This workflow searches 13 crystals that contain magnesium for a formation energy of -0.84 eV/atom, accepting results within 0.10 eV/atom. Each candidate is calculated in turn with LDA in SIESTA.

Each candidate's mean atomic mass has already been determined and is shown in the following table.

| candidate | structure | mean atomic mass (u) |
|---|---|---|
| CaMg2PN | P4/mmm | 26.73 |
| Mg4SiSnO8 | F-43m | 26.57 |
| Mg3ZnO4 | Cm | 25.29 |
| MgCdTeSe | Pmm2 | 85.82 |
| Mg2GaPt | F-43m | 78.35 |
| Mg3ZnO4 | C2/m | 25.29 |
| CaMg3Se4 | Pm-3m | 53.61 |
| MgCdW2O8 | P2 | 52.70 |
| MgGeSb2 | R3m | 85.11 |
| Ca4Mg7Zn | Amm2 | 32.99 |
| MgPbSeS | P3m1 | 85.63 |
| MgSn3O4 | Pmm2 | 55.55 |
| MgAgF3 | cubic perovskite | 37.83 |

Among crystals that contain magnesium, a higher mean atomic mass has mostly gone with a higher formation energy in earlier results. The search uses this to decide which candidate to try. We begin with MgAgF3, which gives -2.85 eV/atom. As the value falls short of the target, a crystal with a higher mean atomic mass is chosen next. This is MgPbSeS, at 85.63 u, and the result is -0.82 eV/atom. With this result inside the tolerance, the crystal sought has been found.